Screening crystals that contain magnesium for a target density

Here we search among crystals. There are 13 crystals that contain magnesium to choose from. We want a density of 1.96 g/cm³ (within 0.30 g/cm³). Each calculation uses SevenNet 0.13.0 with SevenNet-l3i5 and covers one candidate. We already know the mean atomic mass for every candidate. Here it is:

| candidate | mean atomic mass (u) |
|---|---|
| Mg2Si (antifluorite) | 25.56 |
| MgTiGaIr (F-43m) | 83.53 |
| MgV2O4 (spinel) | 27.17 |
| Mg4SiGe (P4/mmm) | 32.99 |
| Ca4MgGe4Pb3 (P-43m) | 91.39 |
| LiMgInNi (F-43m) | 51.19 |
| Mg3TeC (Pm-3m) | 42.51 |
| MgN2O6 (Pa-3) | 16.48 |
| MgCd2Se3 (Imm2) | 81.01 |
| MgHgTeSe (Pmm2) | 107.87 |
| Mg4SiGeSn2N8 (P1) | 34.21 |
| MgHg3O4 (Pm) | 86.26 |
| Mg4NbInO8 (I-4) | 30.92 |

For crystals that contain magnesium, past results show a trend. When the mean atomic mass is higher, the density is mostly higher as well. We let this guide the search.

1. We begin with MgHg3O4. Its calculated density is 8.53 g/cm³.
2. Above the target, so the next candidate should have a lower mean atomic mass. Mg2Si, at 25.56 u, gives 1.98 g/cm³.

So this is the crystal that matches the target of 1.96 g/cm³. The search ends.